Our task is to find, among 9 crystals that contain lead, a crystal whose degree of spin polarisation near the Fermi level is 99.99 %, within 3.00 %. Each candidate is calculated in turn with r2SCAN, using GPAW.

Earlier calculations give the following values of volume per atom for the candidates.

```
candidate	volume per atom (Å³)
MnCo2Pb (Heusler)	14.042
ZrRuPb2O6 (P4/mmm)	13.372
Mn3Pb (Cu3Au type)	18.186
TaRuPb2O6 (P4/mmm)	12.912
Fe2CoPb (F-43m)	14.250
CrPbO3 (cubic perovskite)	11.434
Sr2RuPbO6 (I4/m)	13.719
CaRu2PbO6 (I-42m)	11.887
CoCu2PbSe4 (I-42m)	23.397
```

Among crystals that contain lead, a larger volume per atom has mostly gone together with a lower degree of spin polarisation near the Fermi level in earlier results, and this guides our choice. First we calculate CoCu2PbSe4 and find 23.16 %. We fall short of the target, so the next candidate is ZrRuPb2O6, with a smaller volume per atom of 13.372 Å³. Its result is 87.66 %. A straight line through the last two results puts the target at a volume per atom of about 11.456 Å³. Among the crystals left, CrPbO3 comes nearest, with 11.434 Å³, and it gives 99.96 %. This value is within the tolerance, so this crystal is the one we wanted.